We searched for the biaxial strain in the (001) plane that gave MnFe2Co (P2/m) a Fermi velocity of 2.327 ×10⁵ m/s, within 0.008 ×10⁵ m/s. The calculations used PBE in the unnamed code. The available settings were -2, -1, 0, +1 and +2 %. No others could be used.

A first run at -2 % came out at 2.234 ×10⁵ m/s.

The first run had used the setting at one end of the range. Its result was too low. Only settings on one side were left. The next was 0 %. It gave 2.279 ×10⁵ m/s.

The linear estimate from the last two runs was about +2.1 %. The nearest setting we could use was +2 %. There the value was 2.397 ×10⁵ m/s.

Fitting a straight line to the last two points gave about +0.8 %. At +1 %, the nearest available setting, the value was 2.328 ×10⁵ m/s.

The result was close enough to the target of 2.327 ×10⁵ m/s. The search ended after four runs.